Here we have 13 crystals of three elements, and we want the one whose minimum direct gap is 3.6 eV, give or take 0.2 eV. The minimum direct gap of each candidate gets calculated with HSE06@PBE in GPAW 26.7.0, one after the other. Before any of these calculations, the crystal structures had been relaxed with PBEsol, which is another method.

Here is the mean atomic mass of each candidate, which is already known:

```
candidate	mean atomic mass (u)
YAlSe3 (R-3c)	71
PbSb2O6 (P-31m)	61
Zr2GeO6 (C222)	39
Zr2N2O (I4/mmm)	45
KLiTe (P4/nmm)	58
Zn4S3O (Cm)	47
LuTaO4 (P-4m2)	70
InAlN2 (Pna2_1)	42
ZrHfS4 (P2_1/m)	66
Al5BiP4 (I-4)	47
SrMgF4 (R-3m)	31
K2PtF6 (P-3m1)	43
CsGaF4 (I-4m2)	46
```

Going by earlier results for crystals of three elements, those whose mean atomic mass is higher mostly have a minimum direct gap that is smaller. That steers the next pick.

We start with CsGaF4, whose minimum direct gap comes out as 8.0 eV.

The value is too high. A crystal with a higher mean atomic mass is taken next, YAlSe3 (71 u), and gives 1.5 eV.

From a straight line through the last two results, we'd want a mean atomic mass around 63 u. That points to PbSb2O6 (61 u), with a result of 3.5 eV.

Here we have it: this crystal is the one we wanted.